This section determines the biaxial strain in its plane at which GaInSeS (single layer) has an effective hole mass of 0.59 mₑ, to within 0.01 mₑ, using r2SCAN calculations in VASP. I could run the calculations only at the following settings: -0.75, 0, +0.75 and +1.5 %.

A first run at 0 % resulted in 0.64 mₑ. Too high a value and no indication of direction led to a second run, at +0.75 %, which yielded 0.61 mₑ. According to a linear estimate, the target lies at about +1.25 %. The run at +1.5 %, as close to this as the settings allow, gave 0.58 mₑ. The result meets the target of 0.59 mₑ within the tolerance, which ended the search after three runs.